Target: a film height of 5.244 Å, within 0.020 Å, for GaIn5Te3Se3 (single layer). Setting varied: share of In replaced by Al. Method: PBEsol in GPAW. Calculations are available only at 0, 20, 60, 80 and 100 %.

Starting at 20 %, the value is 5.495 Å.
This is too high, and a single run does not show which way to go. A second run at 80 % gives 5.305 Å.
The linear estimate from the last two runs is about 99 %. The closest setting available is 100 %, which gives 5.247 Å.
This is within the tolerance, so the search ends.